The question considered here is at which biaxial strain in the (010) plane the minimum direct gap of Si2N2O (Cmc2_1) reaches 4.942 eV, to within 0.030 eV. It is answered by calculations with PBEsol in Quantum ESPRESSO. The available settings are restricted to 0, +1.2, +2.4 and +3.6 %, and no intermediate values can be computed.

At +3.6 %, the starting point, the result is 4.287 eV. A value that is too low at the extreme setting used first confines the search to one side. Accordingly, the next run is made at +2.4 % and gives 4.523 eV. According to a straight line through the last two points, the target lies at about +0.3 %. Of the available settings, 0 % is nearest. It yields 4.955 eV. The deviation from the target is within the tolerance, and the search ends here.